Screening of crystals of space group P3m1 for a chosen formation energy

This search looks through 11 crystals of space group P3m1 for a formation energy of -0.5303 eV/atom, within 0.0200 eV/atom. I ran PBE+D3(BJ) calculations in GPAW for one candidate after another.

Earlier calculations provide the volume per atom for all candidates. I list them here.

```
candidate   volume per atom (Å³)
AlGa2Sb3                   28.86
HfMoTeSe3                  22.53
NbReSe3S                   19.53
ScCuBi2Se5                 24.82
Sn4TeSe3S4                 24.49
CuBiSbCl                   29.42
NbV3Se4S4                  18.43
NbBiCl                     22.59
SnPbS4                     23.04
Zn2PI                      25.19
In8Se5S3                   27.83
```

Earlier results for crystals of space group P3m1 link the two properties: a larger volume per atom mostly means a higher formation energy. I pick the candidate accordingly.

I began with ScCuBi2Se5, whose formation energy I calculated as -0.6450 eV/atom. The result is below the target. Next came In8Se5S3, with a larger volume per atom of 27.83 Å³, which gave -0.5273 eV/atom. This crystal is the one I was looking for.